**Adjusting the biaxial strain in the (0001) plane to obtain a chosen mean nearest-neighbour distance for Li6TeO6 (R-3)**

Using VASP 6.6.1 with PBE, runs at several settings were made to find the biaxial strain in the (0001) plane at which the mean nearest-neighbour distance of Li6TeO6 (R-3) is 1.9652 Å, within 0.0030 Å. Only the settings 0, +1.2, +2.4 and +3.6 % were available for the runs.

The first run, at 0 %, gives 1.9245 Å.

Physics gives a clear hint here: stretching a crystal usually moves its atoms apart. With the value too low, the next setting to try was +1.2 %, and it produced 1.9474 Å.

The last two runs give a straight line that meets the target at roughly +2.1 %, and the run at the closest available setting, +2.4 %, gives 1.9672 Å.

With 1.9672 Å at +2.4 %, the target of 1.9652 Å is met, and the search was completed in three runs.

To give a complete picture, the runs are set out below in the same order in which they were made.

```
strain (%),mean nearest-neighbour distance (Å)
0,1.9245
1.2,1.9474
2.4,1.9672
```